Which of 12 crystals of three elements has a minimum direct gap of 0.56 eV, within 0.10 eV? We calculate the minimum direct gap for one candidate at a time with PBEsol in VASP.

The table below summarizes what earlier calculations give for the formation energy of each candidate.

```
candidate              formation energy (eV/atom)
CaSnO3 (R-3)                                -2.38
Lu3NbO7 (Cmcm)                              -3.36
YAlN2 (C2)                                  -1.42
Si3GeO8 (P2)                                -2.50
BaTiTe3 (P3m1)                              -0.85
Sn2SeS3 (Imm2)                              -0.41
AlIn2N3 (I-4m2)                             -0.46
TaGaPt (half-Heusler)                       -0.58
SrCa4S5 (R-3m)                              -2.20
K3SbSe4 (R3c)                               -0.83
ScAlO3 (Imma)                               -3.32
ScAlN2 (P-3m1)                              -1.67
```

The choice is guided by earlier results for crystals of three elements: those whose formation energy is higher mostly have a minimum direct gap that is smaller.

The search opens with TaGaPt, and its minimum direct gap is 0.99 eV. Too high, so a higher formation energy is called for. The next choice is Sn2SeS3, at -0.41 eV/atom, and it yields 0.59 eV. With 0.59 eV, Sn2SeS3 reaches the target of 0.56 eV, after two runs.